Locating a given formation energy among crystals of space group C222

The aim was to find which of 11 crystals of space group C222 had a formation energy of −0.427 eV/atom, within 0.020 eV/atom. The formation energy was calculated with PBEsol in SIESTA for one candidate at a time. The candidates are listed below together with their mean atomic mass, which was known in advance.

```
candidate    mean atomic mass (u)
AuSn8Sb                     126.8
In8CdNi                     109.0
Ta2NbSi2Ge4                  89.1
In3SbP2                      88.0
NiPdSn8                     111.5
In8CdPd                     113.7
YCo2Ni2B                     55.8
TiSi3O8                      21.7
InAlSb2                      96.3
Ga6P5N                       48.9
In8AuSb                     123.7
```

Earlier work on crystals of space group C222 had shown a general tendency for a higher mean atomic mass to accompany a higher formation energy, and the search followed this tendency.

1. The first calculation, for In8CdNi, yielded 0.022 eV/atom.
2. As the value exceeded the target, the next candidate was Ta2NbSi2Ge4, whose mean atomic mass was lower at 89.1 u. The result was −0.407 eV/atom.

The crystal that met the target was Ta2NbSi2Ge4, with −0.407 eV/atom, found after two runs.